This search looks for the pressure at which the density of TaNbC2 (P-6) comes to 10.07 g/cm³, within 0.02 g/cm³. Each run uses PBE in VASP. Only the values 0, 2.5, 5, 7.5 and 10 GPa can be sampled in the calculations.

The first run, at 5 GPa, gives 10.29 g/cm³. The last value was too high. It is known that pressure raises the density. This points to 0 GPa as the next setting. The run gave 10.08 g/cm³. This result lies close enough to the target of 10.07 g/cm³. The search stops after two runs.